Screening crystals of space group F-43m that contain oxygen for a target minimum direct gap

Using r2SCAN in GPAW, candidates from 11 crystals of space group F-43m that contain oxygen are calculated in turn to find a minimum direct gap of 0.849 eV, within 0.100 eV. Volume per atom of each candidate, from earlier calculations:

```
candidate   volume per atom (Å³)
SiGeO4                    19.026
HfSiO4                    23.194
TiSnO4                    26.404
SrCaZrHfO6                13.918
TiCO4                     16.298
NaClO4                    16.161
SrCaZrTiO6                12.826
TiSiO4                    20.651
ZrSiO4                    23.310
TiGeO4                    22.770
BaMgCdTeO6                12.584
```

The choice follows earlier results for crystals of space group F-43m that contain oxygen: those with a larger volume per atom mostly have a larger minimum direct gap as well. Starting with ZrSiO4: 5.473 eV. That is too high, so the next candidate should have a smaller volume per atom: BaMgCdTeO6, with 12.584 Å³, which gives 0.857 eV. The search ends here, with this crystal as the answer.